One candidate at a time, the minimum direct gap is calculated with r2SCAN in VASP until one of 12 crystals that contain titanium gives 3.194 eV within 0.200 eV. Mean nearest-neighbour distance of each candidate, from earlier calculations:

| candidate | structure | mean nearest-neighbour distance (Å) |
|---|---|---|
| Ti2GeO6 | C2 | 1.772 |
| KZrTiBiO6 | Cm | 2.010 |
| TiSi2SnO8 | Pm | 1.841 |
| MgTi2O5 | Cmcm | 1.891 |
| HfTi3O8 | Cm | 1.943 |
| TiCu2HgTe4 | I-42m | 2.624 |
| TiRuO3 | R3c | 1.962 |
| Ti3Si5C8 | P-4 | 1.919 |
| Mg4TiSiO8 | P3m1 | 1.817 |
| Ti2CO2 | I-4m2 | 1.880 |
| TiPbBi2O6 | Pmm2 | 2.074 |
| TiSi3O8 | P3m1 | 1.623 |

Earlier results for crystals that contain titanium show that a larger mean nearest-neighbour distance mostly goes with a smaller minimum direct gap. This guides the choice of the next candidate.

Starting with Ti2GeO6, the minimum direct gap comes out as 4.344 eV. The result is too high. The next candidate is HfTi3O8, with a larger mean nearest-neighbour distance of 1.943 Å. It gives 3.004 eV. This crystal meets the target within tolerance, found after two runs. End of search.